Among 9 crystals of space group C222, we want one whose formation energy is -2.7017 eV/atom, within 0.1000 eV/atom. The formation energy is calculated for each candidate in turn, with vdW-DF-cx in SIESTA. Earlier calculations give the following volume per atom for each candidate.

| candidate | volume per atom (Å³) |
|---|---|
| NiCuSn8 | 23.5 |
| NiPdSn8 | 23.7 |
| CoAgSn8 | 24.3 |
| CoCuSn8 | 23.3 |
| CoAuSn8 | 24.1 |
| Zr2HfTiO8 | 13.5 |
| NiAgSn8 | 24.5 |
| TiGe2O6 | 17.6 |
| CoNiSn8 | 22.6 |

For crystals of space group C222, earlier results point to a trend: the volume per atom and the formation energy mostly rise together. So a larger volume per atom suggests a higher formation energy, and we pick accordingly. The first candidate is CoCuSn8, and its formation energy comes out at -0.0142 eV/atom. Above target, so on to TiGe2O6, where the volume per atom is smaller (17.6 Å³). It gives -2.1353 eV/atom. Too high. Next is Zr2HfTiO8, whose volume per atom is smaller at 13.5 Å³, and it gives -3.6100 eV/atom. That wraps up the search. Going by the results so far and the rule we used to guide it, the crystal we want should have a volume per atom between 13.5 Å³ and 17.6 Å³, but none of the untried candidates falls in that range. The closest result was TiGe2O6's, at -2.1353 eV/atom.